Si2Ge2SnC (I-4m2): the biaxial strain in the (001) plane required for a given volume per atom

For Si2Ge2SnC (I-4m2), the biaxial strain in the (001) plane was sought at which the volume per atom equals 19.175 Å³, within 0.030 Å³. The answer was obtained from PBEsol calculations in GPAW 26.7.0. Only -1.6, -0.8, 0, +0.8 and +1.6 % are available as settings for these runs.

A first run was made at −0.8 % and gave 18.769 Å³. The run so far gave a value that is too low, and stretching a crystal usually gives it more volume. This points towards 0 %, which was run next and gave 18.904 Å³. A straight line through the last two runs reaches the target at about +1.61 %. The nearest available setting, +1.6 %, was run next and gave 19.158 Å³. The target of 19.175 Å³ is met within the tolerance, so no further runs were needed.

Below, each of the runs is listed in the order in which it was done.

```
strain (%)  volume per atom (Å³)
−0.8                      18.769
0                         18.904
1.6                       19.158
```